Locating a target density of states near the Fermi level within a set of films that contain thorium

Calculations with the unnamed code at the PBEsol level were carried out candidate by candidate to find which of 13 films that contain thorium has a density of states near the Fermi level of 1.329 states/eV per atom within 0.040 states/eV per atom. The mean nearest-neighbour distance of each candidate is known from earlier calculations and is listed in the following table.

| candidate | crystal structure | film | mean nearest-neighbour distance (Å) |
|---|---|---|---|
| Th2SbAs(001) | – | 13 Å, As at the surface | 3.0174 |
| Th3HfNi4(100) | – | 14 Å, Hf at the surface | 2.6601 |
| Th3Na(111) | Cu3Au type | 8.6 Å | 3.3961 |
| ThFe2SiC(100) | Cmcm | 7.7 Å | 2.0483 |
| ThLuAl6(11-20) | P-6m2 | 15.7 Å | 2.8062 |
| ThAgPO(100) | P4/nmm | 5.9 Å | 2.3899 |
| ThCo2Si2(100) | I4/mmm | 4.0 Å | 2.2723 |
| ThCd2(11-20) | – | 8 Å, Th at the surface | 3.0524 |
| ThCu2(11-20) | P6/mmm | 10.8 Å | 2.6420 |
| ThAl2(11-20) | P6/mmm | 4.4 Å | 2.8141 |
| Th2Al(101) | – | 9 Å, Al at the surface | 3.0290 |
| ThCd3(0001) | – | 10 Å, Cd at the surface | 3.0309 |
| Th3B2C3(110) | P2/m | 5.2 Å | 1.9703 |

For films that contain thorium, earlier results indicate that the density of states near the Fermi level is mostly higher where the mean nearest-neighbour distance is larger. We use this to guide the choice. We began with ThCu2(11-20), whose density of states near the Fermi level comes out as 0.857 states/eV per atom. As the result is too low, ThCd2(11-20) was taken next because of its larger mean nearest-neighbour distance, 3.0524 Å, and it gives 1.095 states/eV per atom. The value lies below the target, and the next candidate, Th3Na(111), has a larger mean nearest-neighbour distance of 3.3961 Å. It yields 1.873 states/eV per atom. The search therefore concludes without finding a suitable crystal. According to the guiding rule and the values obtained so far, the mean nearest-neighbour distance of the wanted crystal should lie between 3.0524 Å and 3.3961 Å, but every untried candidate lies outside this window. The nearest value, 1.095 states/eV per atom, was found for ThCd2(11-20).